Our aim is a volume per atom of 11.913 Å³ for Co3Ni2Rh (Amm2), within 0.030 Å³. The setting to vary is the biaxial strain in the (001) plane, and each run is a MACE-MPA-0 calculation in MACE 0.3.16. Runs can be done at -2.4, -1.2, 0, +1.2 and +2.4 %, but not at any setting in between or beyond.

A first calculation at 0 % yields 11.591 Å³.
The value we have is too low, and we know that stretching a crystal usually gives it more volume. That points us to +1.2 %. This run gives 11.751 Å³.
A linear estimate from the last two runs points to about +2.4 %. We use +2.4 %, the nearest setting we can run, and obtain 11.922 Å³.
That falls close enough to 11.913 Å³, and the search is done.